## A search among crystals that contain titanium for a chosen density of states near the Fermi level

Among 13 crystals that contain titanium, a crystal with a density of states near the Fermi level of 1.38 states/eV per atom, within 0.04 states/eV per atom, was sought. Candidates were calculated one after another with PBEsol in FLEUR MaX-R8.1.

Each candidate's mean atomic mass was available in advance and is shown in the table below.

| candidate | mean atomic mass (u) |
|---|---|
| TiB (Pnma) | 29 |
| Ca2TiTaO6 (P4/mmm) | 40 |
| TiVSi4 (Amm2) | 35 |
| ZrTi (P-3m1) | 70 |
| Hf2TiVN4 (Cmmm) | 64 |
| ZrTiN2 (R3m) | 42 |
| TiNbMo (I4mm) | 79 |
| Ti4Al2CN (P-3m1) | 34 |
| Ti3PtSi4 (Pm) | 56 |
| Ti4NiRh5 (P4/mmm) | 76 |
| TiNi2Ag (Heusler) | 68 |
| TiMoC2 (Pmm2) | 42 |
| TiRh (WC type) | 75 |

In selecting candidates, I relied on the trend found earlier for crystals that contain titanium: those with a higher mean atomic mass mostly showed a higher density of states near the Fermi level.

The search began with ZrTiN2, which gave 0.41 states/eV per atom. To bring the value up, the search moved to a higher mean atomic mass: TiNbMo, with 79 u, gave 1.40 states/eV per atom. The search therefore ended with this crystal, which came within the tolerance of the target.